### A crystal with a chosen shear modulus from among crystals of three elements

This section follows a search among 13 crystals of three elements for a shear modulus of 41.3 GPa, within 5.0 GPa, in which the candidates are calculated one at a time with PET-OMAD-S in UPET 0.3.1. The mean nearest-neighbour distance of each candidate is already known from earlier calculations and is listed in the following table.

```
candidate,structure,mean nearest-neighbour distance (Å)
Y2HfB6,R-3m,2.09
AlW4C3,P6_3/mmc,2.21
Ta2PbO6,P-31m,2.05
NbGaC2,P6_3mc,2.02
LiTaO3,R-3,1.96
ZrTaN2,P-6,2.15
SrAl2Si2,P-3m1,2.64
In2AsP,Pm,2.57
GePb2C,P3m1,2.42
Ta5NbC3,P31m,2.18
In2PbP2,Cmcm,2.59
Ta6CN2,P312,2.15
Al4CuIr,I422,2.55
```

Earlier results for crystals of three elements show that those with a larger mean nearest-neighbour distance mostly have a lower shear modulus. This guides the choice among the candidates.

The search starts with NbGaC2, and the result is 57.3 GPa.

To bring the result down, a crystal with a larger mean nearest-neighbour distance is chosen, namely Ta2PbO6 at 2.05 Å, and it yields 41.9 GPa.

This is the crystal that was sought, and the search ends here.